Which of 14 crystals that contain aluminium reaches a density of 3.293 g/cm³, within 0.100 g/cm³? We compute candidates one by one using PBE in GPAW 26.7.0.

The table below gives the mean atomic mass, known in advance, for each candidate.

\begin{tabular}{lrr}
\hline
candidate & structure & mean atomic mass (u) \\
\hline
Al2CuPt & Cm & 78 \\
RbKAl2Ge2O8 & P3 & 32 \\
MgHfAl2O6 & Imm2 & 35 \\
Al2Pb & I4/mmm & 87 \\
Al3Ga3SbAs5 & Cm & 66 \\
AlCuSn & Fmmm & 70 \\
AlGaIn2P4 & Pm & 56 \\
Al2InAs3 & Cmc2\_1 & 66 \\
CaAlCuAs2 & Pmmm & 56 \\
Al2Ga & CdI2 type & 41 \\
Al3Au & Fm-3m & 69 \\
Li2AlPd & F-43m & 37 \\
ScAlGaInN4 & P2/m & 39 \\
AlNi & WC type & 43 \\
\hline
\end{tabular}

The choice follows a trend from earlier results: in crystals that contain aluminium, the mean atomic mass and density mostly rise together, so a higher mean atomic mass points to a higher density.

We start with AlCuSn and get 6.358 g/cm³. We need a lower value and turn to Li2AlPd, with a lower mean atomic mass of 37 u. It returns 4.274 g/cm³. That is too high, so we move to a crystal with a lower mean atomic mass: RbKAl2Ge2O8, at 32 u. It gives 3.258 g/cm³. The calculation for RbKAl2Ge2O8 returns 3.258 g/cm³, which meets the target after three runs.